Calculations with PBE in CP2K are used to identify which of 8 crystals that contain calcium has an effective hole mass of 0.68 mₑ, within 0.04 mₑ. The candidates are treated one at a time.

The following table lists the band gap of the candidates, taken from earlier calculations.

| candidate | band gap (eV) |
|---|---|
| CaY2Se4 (spinel) | 2.17 |
| CaMg2Bi2 (P-3m1) | 0.39 |
| CaTi2PbSeO5 (Amm2) | 1.17 |
| BaCaZr2O6 (Fm-3m) | 3.15 |
| Ca4SeS3 (Pm-3m) | 2.50 |
| Ca2MnHgO4 (P4/mmm) | 0.45 |
| CaHfO3 (cubic perovskite) | 3.71 |
| CaHClO (P6_3mc) | 5.20 |

Within crystals that contain calcium, earlier results show a larger effective hole mass mostly accompanying a larger band gap, which guides the selection. A first calculation for Ca2MnHgO4 yields 0.30 mₑ. This is too low, so a crystal with a larger band gap is taken next: CaY2Se4, whose band gap is 2.17 eV. It gives 0.68 mₑ. This crystal is therefore the one sought, and the search ends.